### Crystals that contain ruthenium: picking a crystal by its density of states near the Fermi level

The search covers 10 crystals that contain ruthenium. The goal is a density of states near the Fermi level of 1.441 states/eV per atom within 0.040 states/eV per atom, calculated for each candidate in turn with AM05 in SIESTA. A separate PBE relaxation fixed the crystal structures before this step.

The table gives the mean atomic mass, already known, for every candidate.

| candidate | mean atomic mass (u) |
|---|---|
| La2AlRuO6 (I4/m) | 50 |
| RuBiO3 (R3m) | 72 |
| Ca2TaRuO6 (I4/m) | 46 |
| Ni2RuSi6 (P-3m1) | 43 |
| Pd3Ru3Si2Ge (P-6) | 83 |
| RuMoN2 (P3m1) | 56 |
| BaSrRu2O6 (Imm2) | 52 |
| Fe2NiRu (P4/mmm) | 68 |
| NiRu (P4/mmm) | 80 |
| CrRuCN (R3m) | 45 |

Earlier results for crystals that contain ruthenium show that a higher mean atomic mass mostly goes with a higher density of states near the Fermi level. We use this to choose the next candidate.

RuMoN2 comes first, with a density of states near the Fermi level of 0.660 states/eV per atom.

Since the value falls short of the target, NiRu comes next, with a higher mean atomic mass of 80 u. It gives 1.448 states/eV per atom.

The value is close enough to 1.441 states/eV per atom, so this crystal is the answer.